Finding the biaxial strain in the (0001) plane that gives Sc2Ge2Te5 (P-3m1) a chosen band gap

The aim is to find the biaxial strain in the (0001) plane that gives Sc2Ge2Te5 (P-3m1) a band gap of 0.323 eV, to within 0.020 eV. Runs with PBE in Quantum ESPRESSO settle the question. The structures used here come from an earlier relaxation with rev-vdW-DF2. Runs are available only at the following settings: -2.4, -1.2, 0, +1.2 and +2.4 %.

The search starts at -1.2 %, which gives 0.474 eV. The value is above the target, and a single run cannot tell the direction. A second run at 0 % gives 0.592 eV.

A linear estimate based on the last two runs suggests -2.7 %. Since -2.4 % is the nearest setting available, that is where the next run goes. It gives 0.320 eV. This result is close enough to the target of 0.323 eV, and the search stops after three runs.